**Finding a target formation energy among crystals of three elements**

The task is to find which of 12 crystals of three elements has a formation energy of -0.5660 eV/atom, within 0.0900 eV/atom. We calculate the formation energy one candidate at a time with SCAN in VASP. We already know the volume per atom of each candidate from earlier calculations, listed here.

```
candidate	structure	volume per atom (Å³)
Li2CdPb	P-6m2	21.8
TaCo6W	P-6m2	11.3
HfTi2N3	P-3m1	10.1
Si3Ge2Sn3	Cm	26.0
NbAl5Co4	P4/mmm	12.2
Mg3ZnN	Pm-3m	15.2
B2SbAs	P-4m2	15.8
GaAl3N4	R-3m	8.5
TaWN2	P-6m2	10.4
Si5Ge2C3	P3m1	13.5
TaCo6Mo	P-6m2	11.3
HfMoO5	Pm	12.7
```

Earlier results show a trend within crystals of three elements. A larger volume per atom mostly comes with a higher formation energy, which points to the next candidate. The search begins with Si3Ge2Sn3. Its formation energy comes out at 0.2108 eV/atom. That is too high, so the next candidate has a smaller volume per atom: Li2CdPb, at 21.8 Å³. It gives -0.0186 eV/atom. A straight line through the last two results puts the target at a volume per atom of about 11.8 Å³. The closest remaining candidate is NbAl5Co4, at 12.2 Å³, and it gives -0.6168 eV/atom. This crystal satisfies the target of -0.5660 eV/atom within the tolerance, and the search closes after three runs.